The aim here is to find the biaxial strain in the (0001) plane at which Ba2MnCrO6 (P-3m1) has a mean nearest-neighbour distance of 2.110 Å, within 0.001 Å, using PBE calculations in VASP 6.6.1. Runs are possible at -1, 0, +1 and +2 % and at no other setting.

At 0 %, the initial run yields 2.117 Å. Because stretching a crystal usually moves its atoms apart and the current value is too high, the workflow selects -1 % as the next setting. It returns 2.110 Å. This lies within the tolerance, so the search ends.